A wanted density for SrTiO3 (I4/mcm) by adjusting the biaxial strain in the (001) plane

The question is which biaxial strain in the (001) plane gives SrTiO3 (I4/mcm) a density of 5.019 g/cm³, with a tolerance of 0.010 g/cm³. PBE calculations in VASP settle it. The choice is limited to -3, -2, -1 and 0 %, since calculations are possible at these settings and at no others.

The search begins at 0 %, with a result of 4.984 g/cm³. It is known that stretching a crystal usually lowers its density. Because the current value is too low, the next run used −1 % and obtained 5.048 g/cm³. No setting reaches the target. The neighbouring settings −1 % and 0 % bracket 5.019 g/cm³, but neither result is within the tolerance. The closer one is −1 %, at 5.048 g/cm³, and a straight line between the two results would reach the target at about −0.5 %.